Among 11 crystals that contain indium, I look for one whose minimum direct gap is 3.090 eV within 0.080 eV. Each candidate gets its own HSE06@PBE calculation in GPAW 26.7.0. For the structures, I used the result of a relaxation with PBEsol done before these runs. For every candidate, the mean atomic mass is known in advance and given below.

| candidate | structure | mean atomic mass (u) |
|---|---|---|
| MgInS2I | P2/m | 66.03 |
| Zn2GaInO5 | P6_3/mmc | 43.92 |
| AlIn3Cd2O8 | R-3m | 51.73 |
| InCd2AgS4 | Pmn2_1 | 71.97 |
| AlInBN3 | P2_1 | 32.44 |
| GaInBi2O6 | P-6m2 | 69.85 |
| In2HgSe4 | Aem2 | 106.59 |
| InPb2SbO6 | P4/mmm | 74.70 |
| AlInO3 | Imma | 37.96 |
| Ga5InP6 | P3m1 | 54.11 |
| In7Te10 | R32 | 122.34 |

Earlier results for crystals that contain indium show that those with a higher mean atomic mass mostly have a smaller value of minimum direct gap. I use this to choose the next candidate.

For In7Te10, the first candidate, the minimum direct gap comes out as 1.674 eV. The result is below the target. Next is InCd2AgS4, with a lower mean atomic mass of 71.97 u, which gives 1.803 eV. That is too low, so I take a crystal with a lower mean atomic mass next: AlInO3, whose mean atomic mass is 37.96 u. It gives 3.557 eV. Linear estimate from the last two runs: a mean atomic mass of about 47.02 u. Of those left, Zn2GaInO5 (43.92 u) is nearest and gives 3.095 eV. The search ends with Zn2GaInO5, which gives 3.095 eV. I needed four runs.